We want to find the biaxial strain in the (001) plane at which ZrTiNb4N6 (C2) attains a volume per atom of 10.422 Å³, to within 0.010 Å³. This is done with a series of calculations using PBEsol in Quantum ESPRESSO. The settings available for the runs are limited to -0.8, 0, +0.8 and +1.6 %.

A first calculation at 0 % returns 10.508 Å³.

The result up to this point is too high. It is known that stretching a crystal usually gives it more volume, so the setting has to be shifted accordingly, and with −0.8 % the calculation gives 10.422 Å³. This lies within the tolerance of the target, so the search ends here.